Which of 14 lanthanum-doped crystals has a substitution energy of 2.825 eV, within 0.050 eV? The substitution energy is calculated for one candidate at a time with PBEsol in VASP. The candidates and their changes in volume per atom, as found in earlier calculations, are these:

```
candidate  crystal structure                                                             defect  change in volume (%)
SrHfC3N6                  R3                                         La-doped, cell of 44 atoms                  0.45
YTaBe2Si2              P-3m1                                         La-doped, cell of 24 atoms                  2.35
YAuO2               P6_3/mmc                                         La-doped, cell of 32 atoms                  2.12
YOs2                P6_3/mmc                                         La-doped, cell of 36 atoms                  0.60
Ba2CaWO6                I4/m                                         La-doped, cell of 30 atoms                 -1.07
Sr2TiNbO6               I4/m                                         La-doped, cell of 30 atoms                  0.14
TiNiSn          half-Heusler                                         La-doped, cell of 24 atoms                  4.80
YB2C2                 P4/mbm                                         La-doped, cell of 40 atoms                  1.85
ZrHfO4                  Pban                                         La-doped, cell of 24 atoms                  5.00
MgZn3O4                 P3m1                                         La-doped, cell of 32 atoms                  4.96
CeMo2Si2C               Cmmm  La-doped, +1% biaxial strain in the (110) plane, cell of 24 atoms                  0.40
YSb                rock salt                                         La-doped, cell of 32 atoms                  1.10
YRu2Si2               I4/mmm                                         La-doped, cell of 25 atoms                  1.28
BaSrAlGa3               P3m1                                         La-doped, cell of 24 atoms                 -1.26
```

Among lanthanum-doped crystals, a larger change in volume per atom has mostly gone with a higher substitution energy in earlier results, and the search uses this. For La-doped YTaBe2Si2, calculated first, the result is 0.659 eV. The last value is too low. A larger change in volume per atom points to La-doped ZrHfO4, at 5.00 %, which gives 2.836 eV. The search stops here, since this crystal meets the requirement. It took two runs.